We look for a crystal among 13 crystals that contain oxygen whose electronic permittivity is 6.117, within 0.100. The electronic permittivity is calculated with PBE, using VASP, for one candidate after the other.

The minimum direct gap of each candidate is known from earlier calculations and is listed below.

```
candidate,structure,minimum direct gap (eV)
NaRhO2,R-3m,1.3
TiGeO4,Pmn2_1,1.6
Hf3TiO8,P-43m,3.4
CsNaTa2O6,P4/mmm,2.2
LiNb2HO6,R3,3.3
SrTi2PbO6,Fm-3m,1.9
KLaTi2O6,I-42m,1.9
ScTiTaO6,P4_2nm,2.4
BaCaYTaO6,F-43m,3.4
LiYSO,P3m1,2.6
Si3CO8,C2,5.8
Ti2CO6,C222,3.1
Zr2N2O,I4/mmm,1.9
```

In earlier results for crystals that contain oxygen, the minimum direct gap and the electronic permittivity mostly move in opposite directions, so a larger minimum direct gap points to a lower electronic permittivity. This guides the choice.

1. First, we calculate Si3CO8. The result is 2.529.
2. The value lies below the target. We therefore choose a crystal with a smaller minimum direct gap, namely LiYSO (2.6 eV), which gives 4.448.
3. That is too low. Moving to a smaller minimum direct gap, we take NaRhO2, whose minimum direct gap is 1.3 eV. Its result is 6.766.
4. The linear estimate from the last two results is a minimum direct gap of about 1.7 eV. The closest remaining candidate is TiGeO4, with 1.6 eV, and it yields 6.019.

Since this is close enough to 6.117, we have found the crystal and stop here after four runs.